Using GPAW with local orbitals at the PBEsol level, I search for the biaxial strain in the (001) plane that brings the minimum direct gap of ZnSnP2 (I-42d) to 0.66 eV, with a tolerance of 0.02 eV. All structures were relaxed with HSE06 prior to the calculations reported here. Only the settings -2, -1, 0, +1 and +2 % could be computed, so the answer has to be chosen from among them.

My first run, at 0 %, gives 0.80 eV. The value lies above the target. With only one point I cannot tell the direction, so I try +1 % next and obtain 0.70 eV.

The last step helped but did not go far enough. A run further on, at +2 %, yields 0.59 eV. The search ended without a match. Between the adjacent settings +1 % and +2 %, the result passes through 0.66 eV, but neither run falls within the tolerance. Of the two, +1 % comes closest with 0.70 eV. Interpolating linearly, I estimate that the target corresponds to about +1.4 %.